# Adjusting biaxial strain in the (001) plane to obtain a given volume per atom for CuAg2Sn (Pmn2_1)

Aim: the biaxial strain in the (001) plane that brings the volume per atom of CuAg2Sn (Pmn2_1) to 16.716 Å³, within 0.030 Å³. Method: PBEsol in VASP 6.6.1. I can run the calculations only at the following settings: -3.6, -2.4, -1.2 and 0 %.

Run 1 is at 0 %. It gives 16.775 Å³.

The result so far is too high. Since stretching a crystal usually gives it more volume, I move to -1.2 %, which gives 16.636 Å³.

Between -1.2 % and 0 % there is no further setting to try, and the target of 16.716 Å³ falls between their results. Neither is within the tolerance. Closest: 0 %, giving 16.775 Å³. Linear estimate for the target: about -0.5 %.